## Biaxial strain in the (001) plane as a control on the Fermi velocity of SiSn (rock salt)

The task is to find the biaxial strain in the (001) plane at which the Fermi velocity of SiSn (rock salt) reaches 12.819 ×10⁵ m/s, within 0.005 ×10⁵ m/s, using PBE calculations in SIESTA. Runs are possible at -1.5, -0.75, 0, +0.75 and +1.5 % only, so the answer has to be one of these settings.

With the setting at 0 %, the first result is 12.792 ×10⁵ m/s.

This is too low, and one run does not show which way to go, so a second run is made at +1.5 %. It gives 12.608 ×10⁵ m/s.

That step was in the wrong direction. On the other side, at -0.75 %, the result is 12.806 ×10⁵ m/s.

The last step went the right way but not far enough, so the next run is at -1.5 %, further on. It gives 12.818 ×10⁵ m/s.

That result lies close enough to 12.819 ×10⁵ m/s, so no further run is needed.